The task is to find the biaxial strain in the (0001) plane that gives ZnHgSeS (P3m1) a density of 6.454 g/cm³, to within 0.020 g/cm³. The runs use SevenNet-0 in SevenNet. Calculations are available only at the following settings: -4.5, -3, -1.5 and 0 %.

At 0 %, the result is 6.208 g/cm³.

The value so far is too low. Since stretching a crystal usually lowers its density, the next run moves to −1.5 %, which gives 6.322 g/cm³.

Drawing a straight line through the last two results puts the target near −3.2 %. At the nearest setting, −3 %, the result is 6.440 g/cm³.

With this value inside the tolerance, no further runs are needed.